Which of 10 crystals that contain indium has a Debye temperature of 357.93 K, within 10.00 K? Calculations with MACE-MPA-0 in MACE 0.3.16 answer this, one candidate at a time.

For guidance we have the mean atomic mass of each candidate, which is known in advance and given in the following table.

| candidate | structure | mean atomic mass (u) |
|---|---|---|
| NaInO | P4/mmm | 51.3 |
| Ga4InN5 | R-3m | 46.4 |
| AlIn2N3 | Cmc2_1 | 49.8 |
| Al2GaInSb4 | Pmm2 | 90.7 |
| Ga3InB2P6 | C2 | 44.3 |
| Sc2GaInS6 | P-6m2 | 46.7 |
| LaIn3 | Cu3Au type | 120.8 |
| In2Ni3Cu | P-6m2 | 78.2 |
| LaInTeO | R3m | 99.3 |
| InAu2Sb | Pmmn | 157.6 |

Earlier results for crystals that contain indium show that those with a higher mean atomic mass mostly have a lower Debye temperature. This guides the choice among the candidates.

For the first candidate, InAu2Sb, the Debye temperature is found to be 134.96 K. To raise the result, a crystal with a lower mean atomic mass is chosen, namely Al2GaInSb4 at 90.7 u, and it yields 230.58 K. This is too low, so a crystal with a lower mean atomic mass comes next: NaInO, whose mean atomic mass is 51.3 u. It gives 352.57 K. That agrees with 357.93 K within the tolerance, so this crystal is the one we were looking for.